Search over strain along [010] under uniaxial stress for a set mean nearest-neighbour distance of ZrTiO4 (Cm)

Aim: find the strain along [010] under uniaxial stress at which ZrTiO4 (Cm) has a mean nearest-neighbour distance of 1.9128 Å (tolerance 0.0003 Å). Method: PET-OMAD-S, run in UPET 0.3.1. The available settings are -1.6, -0.8, 0, +0.8 and +1.6 %. No runs are possible between or beyond them.

Run 1, at 0 %, gives 1.9111 Å. The result is too low, and stretching a crystal usually moves its atoms apart. Moved to +1.6 % accordingly, which gives 1.9136 Å.

From a linear estimate the target lies at about +1.09 %. The run at +0.8 %, as near as is available, gives 1.9128 Å. Inside the tolerance, so search finished. Total: three runs.